A density of 10.18 g/cm³, within 0.20 g/cm³, was sought among 10 crystals of space group I4/m by calculating one candidate at a time with r2SCAN in the unnamed plane-wave code. Each candidate's mean atomic mass, known beforehand, is shown below.

| candidate | mean atomic mass (u) |
|---|---|
| Mg4CuO5 | 24.1 |
| Sr2HfSnO6 | 56.8 |
| Ca2LiRuO6 | 28.4 |
| Ba4SrO5 | 71.7 |
| LaTaPb2O6 | 83.0 |
| Sr2NbPbO6 | 57.1 |
| Y4ScAs5 | 77.5 |
| BaPt4Si4 | 114.4 |
| LuSc4N5 | 42.5 |
| Ca2ZrTiO6 | 31.5 |

For crystals of space group I4/m, earlier results indicate that the density is mostly higher where the mean atomic mass is higher. This was taken into account when the candidates were chosen.

A value of 4.30 g/cm³ was obtained for the first candidate, Mg4CuO5. Too low a result led to the choice of a crystal with a higher mean atomic mass, namely BaPt4Si4 (114.4 u), which yielded 10.28 g/cm³. The search was accordingly concluded, this crystal being the one that was looked for.